## Search over biaxial strain in the (001) plane for a chosen mean nearest-neighbour distance in NbAs (I4_1md)

Question: at which biaxial strain in the (001) plane does the mean nearest-neighbour distance of NbAs (I4_1md) reach 2.6103 Å, within 0.0020 Å? Answered by calculations with PBE in CP2K. Runs can be set up at -2.4, -1.2, 0, +1.2 and +2.4 %. Intermediate settings are not possible.

Starting at +2.4 %, the result is 2.6473 Å. With the value too high, 0 % is taken next, since stretching a crystal usually moves its atoms apart. Obtained: 2.6347 Å.

Right direction, too short a step. Run at -1.2 %: 2.6252 Å. From a linear estimate through the last two points, the target lies at about -3.1 %. The nearest setting available is -2.4 %, which gives 2.6102 Å. That meets the target 2.6103 Å within tolerance. Search stopped after four runs.